**Zr2HfNb2N5 (R3m): the change in volume per atom as a function of the pressure**

For Zr2HfNb2N5 (R3m), the change in volume per atom is to be brought to −5.30 %, within 0.20 %, by varying the pressure. Calculations with PET-OMAD-S in UPET 0.3.1 supply the values. No setting other than 4, 8, 12 and 16 GPa is available for a run.

Run one is made at 4 GPa and gives −1.53 %.

A value too high at the extreme setting leaves settings on one side only. Of these, 8 GPa comes next. Its result is −2.98 %.

A straight line through the last two runs reaches the target at about 14.4 GPa. The nearest available setting is 16 GPa, which gives −5.36 %.

With the target at −5.30 %, the result falls within the tolerance. The search therefore stops.

For reference, the runs are tabulated below in the sequence in which they were carried out.

| pressure (GPa) | change in volume (%) |
|---|---|
| 4 | −1.53 |
| 8 | −2.98 |
| 16 | −5.36 |